Finding the share of Nb replaced by V at which Nb6CoRh (Pm-3) reaches a target Young's modulus

Using the unnamed code with PBEsol, we search for the share of Nb replaced by V that gives Nb6CoRh (Pm-3) a Young's modulus of 297.46 GPa, accepting any result within 3.00 GPa of this value. Only the settings 0, 16.7, 83.3 and 100 % are admissible in the runs, which means that the search proceeds over these values alone.

A first calculation at 0 % gives a value of 237.59 GPa. The extreme setting used in the first run produced a value that was too low, which leaves only one side of the range open. The run with 83.3 % follows and gives 275.64 GPa.

Since the previous step was in the right direction but too short, we proceed to 100 %, where the result is 297.21 GPa. This lies within the tolerance around the target of 297.46 GPa, so the search ends here after three runs.